The biaxial strain in the (0001) plane at which the volume per atom of Co2NiMo2Si4 (P3m1) reaches 13.21 Å³, within 0.04 Å³, is sought by calculations with PBEsol in VASP. Only the settings -3, -1.5, 0, +1.5 and +3 % are available for runs.

A value of 13.45 Å³ results from the initial run at 0 %. The value obtained so far is too high. Since stretching a crystal usually gives it more volume, -1.5 % was run next, and 13.23 Å³ was obtained. The result is close enough to 13.21 Å³, so the search is ended. In total, two runs were made.